### Finding the biaxial strain in the (001) plane that gives ZnAl2P2I2 (C2) the wanted minimum direct gap

The question is simple to state: what biaxial strain in the (001) plane gives ZnAl2P2I2 (C2) a minimum direct gap of 2.24 eV, to within 0.02 eV? Calculations with HSE06@PBE in GPAW provide the answer. Before these calculations, I relaxed the crystal structures with PBE. For this question, I am limited to -2, -1, 0, +1 and +2 %.

I begin at 0 %, which gives 2.31 eV. The value is too high. With only one run I cannot tell in which direction to move, so I try -1 % next and obtain 2.39 eV. If I draw a straight line through the last two results, it meets the target near +0.9 %. I run the closest available setting, +1 %, and obtain 2.23 eV. This result lies within the tolerance of the target value, so no further run is needed.